# Exercise: choosing among crystals that contain iridium by density of states near the Fermi level

Exercise: which of 12 crystals that contain iridium has a density of states near the Fermi level of 0.819 states/eV per atom, within 0.030 states/eV per atom? The density of states near the Fermi level is calculated with r2SCAN+rVV10 in VASP, one candidate at a time. Structures: relaxed with r2SCAN before the calculations reported here. The table below lists the mean atomic mass of each candidate, known in advance.

```
candidate,mean atomic mass (u)
Al3Cu2Ir (Fmm2),67
Cu7Ir (P-6m2),80
IrO2 (rutile),75
MnIr (Cmmm),124
Ti3Cu5IrW (Amm2),84
IrRu7 (P-6m2),112
Ti2Ir (I4/mcm),96
Al3Ir (R-3m),68
NiIrSi2 (Pmn2_1),77
Pd3Pt2IrGe3 (Pm),124
Zr2Ir (I4/mcm),125
Hf2Ir (I4/mcm),183
```

Use the trend found earlier for crystals that contain iridium: a higher mean atomic mass mostly means a higher density of states near the Fermi level. Candidate 1 is IrRu7, which gives 0.745 states/eV per atom. The result is below the target, so we move to a higher mean atomic mass and take Pd3Pt2IrGe3, at 124 u. Result: 0.289 states/eV per atom. The value for Pd3Pt2IrGe3 is further off than before, against the rule of thumb. Mean atomic mass is not all that matters, and the search continues. Since the value is too low, Hf2Ir follows, its mean atomic mass being higher at 183 u. It yields 0.813 states/eV per atom. The search ends here: this crystal is the one sought, after three runs.